Calculations with VASP, using rev-vdW-DF2, are employed to determine the biaxial strain in the (0001) plane at which the volume per atom of TiTe2 (CdI2 type) equals 25.927 Å³ to within 0.040 Å³. Calculations are, however, available only at -2.4, -1.6, -0.8 and 0 %, so the answer must be drawn from these settings alone.

The first run, at −0.8 %, gives 26.210 Å³.

Because stretching a crystal usually gives it more volume, a value that is too high indicates which side of the range to explore. The next run, at −2.4 %, yields 25.703 Å³.

Drawing a straight line through the two most recent results, one expects the target at roughly −1.69 %. At −1.6 %, the nearest available setting, the value is 25.947 Å³.

The result lies within the tolerance, so no further runs are needed.